To locate the pressure that brings the density of In3Cu5O4 (Pm) to 6.91 g/cm³ (tolerance 0.05 g/cm³), we carried out a series of PBEsol calculations with VASP. Calculations are available only at the following settings: 0, 2, 4, 6 and 8 GPa.

The first setting, 0 GPa, gives a value of 6.60 g/cm³.

Because pressure raises the density, a value that is too low indicates on which side the target lies. The next run was therefore made at 4 GPa and yielded 7.17 g/cm³.

From a linear estimate based on the last two runs, the target should be reached near 2.2 GPa. The run at 2 GPa, the nearest available setting, gives 6.92 g/cm³.

This lies within the tolerance of the target value, and the search therefore stops here.